### HfN (rock salt) with the share of Hf replaced by V varied to match a required density

Task: find the share of Hf replaced by V that gave HfN (rock salt) a density of 11.8 g/cm³, to within 0.4 g/cm³. The calculations were done with SevenNet-l3i5 in SevenNet 0.13.0. The available settings were 0, 25, 50, 75 and 100 %, and no calculations were made between or beyond them.

A first run was made at 100 %. It gave 6.1 g/cm³. With the first run at the end of the available range and its result too low, every remaining candidate lay on one side. We took 50 % next and obtained 10.1 g/cm³. A straight line through the last two runs reached the target at about 29 %. The nearest available setting was 25 %, which gave 11.8 g/cm³. This fell within the tolerance, so the search was complete after three runs.